Choosing the share of Ge replaced by Si that gives Pt3Ge2 (Cmcm) a wanted density

The task is to find the share of Ge replaced by Si that gives Pt3Ge2 (Cmcm) a density of 14.29 g/cm³. The result may differ from the target by 0.03 g/cm³. Each run uses PET-OMat-S in UPET. Calculations are available only at 0, 25, 50, 75 and 100 %.

The first run is at 75 %. It gives 14.16 g/cm³.
The value so far is too low. The direction of change is not yet known. A run at 50 % is made to find it. It gives 14.30 g/cm³.
This value is close enough to 14.29 g/cm³. The search ends after two runs.
By interpolation, the setting for exactly 14.29 g/cm³ is about 51.8 %.